Which of 12 crystals that contain lead reaches a band gap of 0.5 eV, within 0.1 eV? To answer this, the band gap is calculated with PBEsol in VASP 6.6.1, one candidate after another. Earlier calculations have already provided the formation energy for every candidate, and these values are collected below.

| candidate | formation energy (eV/atom) |
|---|---|
| NaPb3 (P4/mmm) | −0.13 |
| ZrTiPb2O6 (Imm2) | −2.49 |
| HgPbTe2 (R-3m) | −0.18 |
| PtPbF6 (R-3m) | −1.77 |
| LaTaPb2O6 (C2/m) | −2.38 |
| Hf2Pb3S7 (I4/mmm) | −0.89 |
| Cd3HgPb2Te4Se2 (Cm) | −0.33 |
| TaPb2BiO6 (Amm2) | −1.74 |
| Ge5Pb3 (P3m1) | 0.25 |
| CdHgPbTe2Se (Cm) | −0.28 |
| HfSn2Pb3O9 (Cmmm) | −1.86 |
| FeSiPb (Ima2) | 0.23 |

Previous results for crystals that contain lead suggest an opposing trend: where the formation energy is higher, the band gap is mostly smaller, and the search draws on this.

Starting with HgPbTe2, the calculation gives a band gap of 0.0 eV. This falls short of the target, and the search therefore turns to a crystal with a lower formation energy, namely Hf2Pb3S7 (−0.89 eV/atom). Its result is 0.5 eV. This is accordingly the crystal that the search set out to find.